This entry records a search for the share of Tl replaced by Mg at which YTl (CsCl type) has a longitudinal speed of sound of 4.464 km/s, to within 0.070 km/s. All runs use PBEsol in Quantum ESPRESSO. Only the settings 0, 33.3, 66.7 and 100 % were available for the calculations.

The first run, at 0 %, gave 3.161 km/s.

Because the first run was made at the extreme setting and its result was too low, the search can proceed in one direction only. The run at 33.3 % followed and gave 3.651 km/s.

According to a linear estimate based on the last two runs, the target lies at about 89 %. The nearest possible setting is 100 %, and it gave 4.505 km/s.

The target is thus met within the tolerance, and the search concludes.